# Selecting one of the crystals that contain germanium by its minimum direct gap

Which of 8 crystals that contain germanium has a minimum direct gap of 5.04 eV, within 0.20 eV? The minimum direct gap is calculated one candidate at a time with rSCAN in VASP 6.6.1. Before these calculations, all structures had been relaxed with LDA. We already have the mean atomic mass for every candidate, as follows.

\begin{tabular}{lrr}
\hline
candidate & structure & mean atomic mass (u) \\
\hline
Zr2SiGeO8 & I-4 & 34.3 \\
Si3GeO8 & C2 & 23.7 \\
Mg2SiGeN4 & Pc & 25.7 \\
Ge2SnTe2Se & P3m1 & 99.7 \\
SiGeO4 & P2\_1 & 27.5 \\
SiGe3 & P6\_3mc & 61.5 \\
Hf2SiGeO8 & I-4 & 48.8 \\
SiGe7 & P3m1 & 67.1 \\
\hline
\end{tabular}

For crystals that contain germanium, a higher mean atomic mass mostly goes with a smaller minimum direct gap. The choice of candidate follows this.

The first candidate is SiGe7. Its minimum direct gap comes out at 0.42 eV. The value is below the target, so we pick a lower mean atomic mass. Si3GeO8 has 23.7 u and gives 5.62 eV. A straight line through the last two results puts the target at a mean atomic mass of about 28.5 u. Of those left, SiGeO4 is nearest, with 27.5 u. It gives 4.99 eV. This meets the target of 5.04 eV. The search ends here.